## Mean nearest-neighbour distance of NbW (Cmmm) as a function of thickness of a film with (010) faces

Task: find the thickness of a film with (010) faces that brings the mean nearest-neighbour distance of NbW (Cmmm) to 2.72 Å (tolerance 0.01 Å). Method: PET-OMat-S, program: UPET. Only the following settings are available for calculation: 4.6, 9.1, 13.7 and 18.2 Å.

The first run, at 18.2 Å, gives 2.76 Å. The first run, made at the end of the available range, gave too high a value. This leaves the settings on one side only. Of these, 9.1 Å is next, and it yields 2.73 Å. The result lies within the tolerance, and the search stops here, after two runs.